**Solution: tuning the Poisson's ratio of Al2SbAs (P-4m2) through the biaxial strain in the (001) plane**

Problem: at which biaxial strain in the (001) plane does the Poisson's ratio of Al2SbAs (P-4m2) reach 0.257, within 0.002? I answer this with PBEsol calculations in Quantum ESPRESSO 7.5. I can only carry out calculations at -2, -1, 0, +1 and +2 % and at no other setting.

A first run at 0 % yields 0.270.

This is too high, and one run does not tell me which way to go, so I try +2 %. It gives 0.256.

This satisfies the tolerance, so no further run is needed.